Strain along [001] under uniaxial stress as a control parameter for the volume per atom of TiMnSi2 (P2_1)

At which strain along [001] under uniaxial stress does the volume per atom of TiMnSi2 (P2_1) come to 13.369 Å³, within 0.006 Å³? This is determined from PET-OMat-S calculations carried out in UPET. Calculations can be carried out only at -1, -0.5, 0, +0.5 and +1 %.

The first run, at +0.5 %, gives 13.391 Å³. The current value is too high. It is known that stretching a crystal usually gives it more volume. The search therefore moves to 0 %, which yields 13.366 Å³. This value meets the target of 13.369 Å³ within the tolerance, and no further run is needed. From interpolation between the calculated points, a value of exactly 13.369 Å³ corresponds to about +0.060 %.